The task is to find, among 15 crystals of space group R3, one with a minimum direct gap of 7.122 eV, give or take 0.200 eV. Each candidate is calculated in turn with PBE0 in VASP. The geometries used here were relaxed in advance with PBEsol. Before any calculation, the mean atomic mass of every candidate is at hand:

```
candidate  mean atomic mass (u)
ScIn3O6                   48.54
La3ScO6                   55.77
LaSc2AlO6                 35.18
TiFe2PbO6                 46.28
ZrTiCd2O6                 45.99
YSc2AlO6                  30.18
Sc2AlGaO6                 28.26
ScAlGa2O6                 30.74
ScAlIn2O6                 39.76
Mg2TiGeO6                 26.51
GaIn3O6                   51.02
Li2BiSbO6                 44.06
Y3ScO6                    40.77
Li2NbBiO6                 41.18
NaLiBi2O6                 54.39
```

For crystals of space group R3, the mean atomic mass and the minimum direct gap tend to move in opposite directions. Earlier results show that a higher mean atomic mass mostly means a smaller minimum direct gap. The search follows that hint.

First up is ScAlGa2O6, with a result of 6.735 eV. The result is too low. The next pick is Sc2AlGaO6, with a lower mean atomic mass of 28.26 u. It returns 7.336 eV. A linear estimate from the last two results points to a mean atomic mass near 29.14 u. The closest remaining candidate is YSc2AlO6, with 30.18 u. Its result is 7.116 eV. It lies within the tolerance, so this is the crystal that was sought. The search took three runs.